### Finding the biaxial strain in its plane that gives GeSn2Se6 (single layer) a chosen band gap

The aim is to find the biaxial strain in its plane at which GeSn2Se6 (single layer) has a band gap of 0.50 eV, to within 0.01 eV. Each trial setting is calculated with PBE using FLEUR MaX-R8.1. The crystal structures used here had been relaxed beforehand with PBEsol. Runs are available at 0, +1.5, +3 and +6 % and at no other settings.

At +3 %, the starting point, the calculation yields 0.63 eV.
The result is higher than wanted. Which way to move is not yet known from one run, so the next calculation is at +1.5 %. It gives 0.57 eV.
Fitting a straight line through the last two runs, we expect the target near -0.2 %. The closest setting available is 0 %, and there the result is 0.50 eV.
That is within the tolerance, and the search stops here, after three runs in total.